We want to know at which pressure the change in volume per atom of Lu2Ge2O5 (P-3m1) comes to -6.7 %, allowing a deviation of 0.2 %. Calculations with r2SCAN in the unnamed plane-wave code give the answer. The set of allowed settings is limited to 1.5, 3, 4.5 and 6 GPa.

As a starting point, we take 6 GPa. The result is -7.9 %. The first run used a setting at one end of the range, and its value came out too low. Only settings on one side remain, so the next run uses 3 GPa. It gives -5.2 %. A straight line through the last two runs reaches the target at about 4.7 GPa. The nearest available setting is 4.5 GPa, which gives -6.7 %. Since this is close enough to -6.7 %, the search is complete.

Here is an overview of all the runs, given in the same order as they were made.

| pressure (GPa) | change in volume (%) |
|---|---|
| 6 | -7.9 |
| 3 | -5.2 |
| 4.5 | -6.7 |